**The biaxial strain in the (001) plane at which Zn2GaPN4 (I-4) reaches the wanted volume per atom**

For Zn2GaPN4 (I-4), we want a volume per atom of 10.72 Å³ (within 0.01 Å³) and ask which biaxial strain in the (001) plane gives it. Calculations with HSE06 in the unnamed code were used to find out. Our choice was restricted to the settings we could actually run, which were 0, +1, +2 and +3 %.

The first run, at 0 %, gives 10.62 Å³.
So far the value is too low. We know that stretching a crystal usually gives it more volume, so the next step was +1 %, which gave 10.72 Å³.
That lies within the tolerance of the target, so no more runs are needed.